To find the pressure giving GaInSeS (P-6m2) a maximum zone-centre phonon frequency without LO shift of 360.33 cm⁻¹ (tolerance 0.80 cm⁻¹), a series of PBE+D3(BJ) calculations was carried out in CP2K 2026.2. Runs can be carried out at 0, 2, 4 and 6 GPa, and nowhere in between.

The initial calculation, at 0 GPa, returns 339.41 cm⁻¹.

With the first result too low at an end of the range, only one side of the settings was left to try. Setting 2 GPa came next and yielded 349.91 cm⁻¹.

A linear estimate from the last two runs puts the target at roughly 4.0 GPa. The closest setting available is 4 GPa, and it gives 358.45 cm⁻¹.

Still short of the target, though in the right direction. Going further, to 6 GPa, gives 362.51 cm⁻¹.

Neither 4 GPa nor 6 GPa gives a result within the tolerance, although the target, 360.33 cm⁻¹, lies between them. The closer of the pair is 4 GPa, at 358.45 cm⁻¹. Interpolating linearly between them gives an estimate of about 4.9 GPa.